The target is a volume per atom of 13.44 Å³ for SrMoGeO6 (P312), with a tolerance of 0.02 Å³. The setting to be varied is the biaxial strain in the (11-20) plane. All runs use PBE in GPAW. The choice of setting is limited. A run can be made at -2.25, -1.5, -0.75 and 0 % only.

The first run, at 0 %, gives 13.80 Å³. So far the result is too high. It is known that stretching a crystal usually gives it more volume. The search therefore moves to -0.75 %. The value there is 13.68 Å³. A linear estimate from the last two results points to about -2.25 %. We take the closest setting, -2.25 %, and obtain 13.45 Å³. The result is close enough to 13.44 Å³. The search is complete after three runs.

All runs are collected in the following table. They appear in the order of calculation.

```
strain (%)  volume per atom (Å³)
0                          13.80
-0.75                      13.68
-2.25                      13.45
```